Calculations with PBEsol, performed in VASP, are used to locate the share of Si replaced by C at which Si (diamond) has a maximum zone-centre vibration frequency of 1324 cm⁻¹, within 30 cm⁻¹. Within this study, a crystal can be computed at 0, 25, 62.5, 87.5 and 100 % only.

The first run, at 87.5 %, gives 1220 cm⁻¹.

This is too low, and a single run does not show which way to go, so a second run is made at 62.5 %. It gives 889 cm⁻¹.

A straight line through the previous two results meets the target at approximately 95 %. Running at the nearest available setting, 100 %, gives 1306 cm⁻¹.

The result falls within the tolerance, which concludes the search.